## Formation energy across crystals that contain zirconium: search for a target value

We search 9 crystals that contain zirconium for a formation energy of −3.3108 eV/atom, within 0.1000 eV/atom, running PBE in VASP on a single candidate at each step.

The mean atomic mass of each candidate is already known and appears in the table below.

| candidate | mean atomic mass (u) |
|---|---|
| Zr3HfO8 (Immm) | 48.35 |
| ZrHf2NbPb4O12 (I4/mmm) | 78.09 |
| Zr3HfNb2C3N3 (P31m) | 59.67 |
| BaZr2PbO6 (Cmcm) | 62.30 |
| ZrHfAlN3 (P3m1) | 56.45 |
| CaZr2PbO6 (I-42m) | 52.57 |
| Zr2GaFe3 (P6_3/mmc) | 69.95 |
| Zr10Al3As3 (P-62m) | 76.12 |
| SrZrHfPbO6 (Pm) | 66.05 |

The search draws on earlier results for crystals that contain zirconium, which show that a higher mean atomic mass mostly comes with a higher formation energy.

We start with ZrHfAlN3, which gives −1.4621 eV/atom.

To bring the result down toward the target, we choose a lower mean atomic mass: Zr3HfO8 with 48.35 u, giving −3.4468 eV/atom.

A straight line through the last two results puts the target at a mean atomic mass of about 48.91 u. Of the remaining candidates, CaZr2PbO6 comes nearest (52.57 u) and gives −2.8789 eV/atom.

Based on the completed runs and the rule that guides the search, the wanted crystal should show mean atomic mass between 48.35 u and 52.57 u. None of the untried candidates lies in that window, so the search closes here. The nearest value belongs to Zr3HfO8, which gives −3.4468 eV/atom.